Finding the pressure that gives Mg2SiSnN4 (C2) a chosen mean nearest-neighbour distance

Sought: the pressure at which Mg2SiSnN4 (C2) has a mean nearest-neighbour distance of 1.892 Å, within 0.003 Å. Calculations with MACE-MPA-0+D3(BJ) in MACE 0.3.16. The available settings are limited to 0, 4, 8, 12 and 16 GPa.

At 0 GPa the value is 1.897 Å.

The value so far is too high. Since pressure usually brings the atoms closer together, the next setting is 8 GPa, which gives 1.872 Å.

The target lies between the results at 0 GPa and 8 GPa, so next 4 GPa: 1.884 Å.

The target 1.892 Å lies between the results for 0 GPa and 4 GPa, yet both miss the tolerance. The nearest is 0 GPa, at 1.897 Å. Interpolating linearly gives roughly 1.5 GPa.

All runs, in the order made:

| pressure (GPa) | mean nearest-neighbour distance (Å) |
|---|---|
| 0 | 1.897 |
| 8 | 1.872 |
| 4 | 1.884 |